Calculations with PBEsol in SIESTA are used to determine the biaxial strain in the (110) plane at which Ba2Hf3PbO9 (P4/mmm) reaches a minimum direct gap of 3.25 eV, allowing a deviation of 0.01 eV. The calculations start from crystal structures that had already been relaxed with PBE. Calculations are available only at -1.5, -0.75, 0, +0.75 and +1.5 %, so the answer can be given only in terms of these settings.

Starting at 0 %, the first run returns 3.36 eV. With the value too high and only one point available, it is unclear which way the setting should move, so a further run is made at +1.5 %, where the result is 3.24 eV. The result is thus within the tolerance, which concludes the search after two runs. Between the runs already made, the value of exactly 3.25 eV would be reached at roughly +1.375 %, according to an interpolation.